**Finding a crystal with a given elastic constant C11 among crystals that contain phosphorus**

Which of 13 crystals that contain phosphorus has an elastic constant C11 of 126.1 GPa, within 10.0 GPa? To find out, we calculate the elastic constant C11 with GFN1-xTB in tblite for one candidate after another.

Earlier calculations provide the mean nearest-neighbour distance for all candidates. They are collected here.

| candidate | mean nearest-neighbour distance (Å) |
|---|---|
| In4P3N (R3m) | 2.4548 |
| Al4As2PN (I-4) | 2.1602 |
| Al2GaIn4P7 (R3m) | 2.4741 |
| Al4GaP5 (R3m) | 2.4038 |
| Al2InAs2P (I-4m2) | 2.4335 |
| Al4GaP5 (I-4) | 2.4048 |
| AlGa3SbP3 (P3m1) | 2.4334 |
| In4As3P (I-42m) | 2.6002 |
| Al3In2AsP4 (R3m) | 2.4183 |
| B4P3N (P-43m) | 1.8011 |
| Al4SbAsP2 (I-42m) | 2.4042 |
| In4AsP3 (I-42m) | 2.5884 |
| B5P3N2 (R3m) | 1.7499 |

Earlier results for crystals that contain phosphorus show that those with a larger mean nearest-neighbour distance mostly have a lower elastic constant C11. This guides the choice of the next candidate. The search begins with Al2GaIn4P7, and the result is 109.7 GPa. Too low. Moving to a smaller mean nearest-neighbour distance, the search takes Al2InAs2P, at 2.4335 Å, which returns 100.6 GPa. This did not go as the rule of thumb suggested: Al2InAs2P is further from the target. The mean nearest-neighbour distance is only part of the picture, so we continue. Since the value falls short of the target, Al4GaP5 (R3m) was taken next because of its smaller mean nearest-neighbour distance of 2.4038 Å. The result is 127.2 GPa. This crystal meets the target of 126.1 GPa, and the search stops after three runs.